Matching a required mean nearest-neighbour distance within a set of crystals of space group I-4m2

I ask which of 9 crystals of space group I-4m2 has a mean nearest-neighbour distance of 2.1689 Å, within 0.0400 Å, and calculate the mean nearest-neighbour distance one candidate at a time with PBE in GPAW. For guidance, the table below gives the known mean atomic mass of each candidate.

```
candidate    mean atomic mass (u)
SnAs2Te2S2                   84.0
LaNbSi2O8                    34.7
SnBi2Te2S2                  122.3
Zn3Te2S                      80.6
ScTaSi2O8                    34.2
ZrHfTi2N4                    52.7
Al2BAs2P                     40.9
Ge4SnC5                      46.9
Ti3NiPt2Ge3                  90.0
```

Among crystals of space group I-4m2, a higher mean atomic mass has mostly gone with a larger mean nearest-neighbour distance in earlier results, and I rely on this to choose among the candidates.

For the first candidate, Zn3Te2S, the calculation gives 2.5364 Å.

With the result above the target, I move to ZrHfTi2N4, whose mean atomic mass of 52.7 u is lower. The calculation gives 2.1866 Å.

This crystal is the one sought, as its value is close enough to 2.1689 Å to meet the tolerance.